### Finding a crystal with the wanted formation energy among crystals of three elements

We search 9 crystals of three elements for one with a formation energy of -0.3605 eV/atom, within 0.0800 eV/atom, and calculate each candidate in turn with LDA in GPAW. The following table gives the volume per atom of the candidates, taken from earlier calculations.

| candidate | volume per atom (Å³) |
|---|---|
| LiGaGe (half-Heusler) | 17.1 |
| SiGeSn2 (R3m) | 27.0 |
| TaBeSi (P6_3/mmc) | 12.3 |
| HfNi2Si2 (I4/mmm) | 12.9 |
| In6SbAs5 (P3m1) | 28.2 |
| Li4GeO4 (Cmcm) | 9.4 |
| BaCO3 (P6_3/mmc) | 13.0 |
| GaInO3 (P6_3/mmc) | 11.4 |
| TiTaSi2 (Cmmm) | 14.6 |

The choice of candidates follows earlier results for crystals of three elements, in which those with a larger volume per atom mostly show a higher formation energy. For BaCO3, the first candidate, we get -2.4728 eV/atom. This is too low, so we move to a crystal with a larger volume per atom: SiGeSn2, with 27.0 Å³. It gives 0.1664 eV/atom. This is too high, so we move to a crystal with a smaller volume per atom: LiGaGe, with 17.1 Å³. It gives -0.3051 eV/atom. This crystal matches the target of -0.3605 eV/atom, and the search ends.